At which strain along [0001] under uniaxial stress does the volume per atom of ZnBeS2 (P3m1) come to 16.804 Å³, within 0.010 Å³? This is determined with WC in GPAW. Computations were restricted to 0, +1, +2 and +3 %.

A first run at 0 % gives 16.714 Å³.

The current value is too low, and stretching a crystal usually gives it more volume. Accordingly, +1 % is tried next and yields 16.806 Å³. The result matches the target of 16.804 Å³ within tolerance, and no further runs are needed.